# Finding the biaxial strain in the (010) plane that gives Al3Ga2InN6 (Cm) the minimum direct gap we want

For Al3Ga2InN6 (Cm), we look for the biaxial strain in the (010) plane that brings the minimum direct gap to 2.26 eV, within 0.04 eV. Each run uses PBE in VASP. The settings we can actually compute are -2.4, -1.2, 0, +1.2 and +2.4 %, and that is the full list.

Running first at +1.2 %, we get 1.76 eV. That is too low, and one run doesn't tell us which way to go, so we try +2.4 % next, which gives 1.55 eV.

If we draw a straight line through the last two points, it reaches the target near -1.7 %. We run the closest available setting, -1.2 %, and get 2.15 eV. The linear estimate from the last two runs puts the target at about -1.9 %. So we go to -2.4 %, the nearest setting we have, which gives 2.28 eV. Close enough: the result sits within the tolerance, so the search ends here.